The question addressed here is at which biaxial strain in the (100) plane the volume per atom of Al2GaN3 (I4/mmm) equals 8.54 Å³ to within 0.02 Å³. Calculations with r2SCAN in VASP are used to answer it. The available runs are restricted to the settings -2.25, -1.5, -0.75 and 0 %.

The first run, at 0 %, gives 8.64 Å³. As the current value is too high and stretching a crystal usually gives it more volume, the search moves to -1.5 %. The result there is 8.43 Å³. The last two results, joined by a straight line, reach the target at roughly -0.71 %. At -0.75 %, the nearest available setting, the result is 8.53 Å³. With this result the target of 8.54 Å³ is met within the tolerance, and the search ends.